### Thickness of a film with (100) faces as a control parameter for the mean nearest-neighbour distance of Sc3In2N5 (C2/m)

The mean nearest-neighbour distance of Sc3In2N5 (C2/m) was calculated with VASP at the PBEsol level for several values of the thickness of a film with (100) faces, until a value of 2.15 Å was reached within 0.01 Å. Only the settings 4.6, 9.2, 13.8 and 18.4 Å could be sampled in the calculations.

A first run at 18.4 Å gave 2.19 Å. The first run sat at the edge of the available settings and exceeded the target. The search therefore moved inward to 13.8 Å, where the result was 2.18 Å. A further step in the same direction was taken to 9.2 Å, because the previous one had fallen short. This gave 2.15 Å. The target of 2.15 Å is thus met within the tolerance, and the search was concluded after three runs.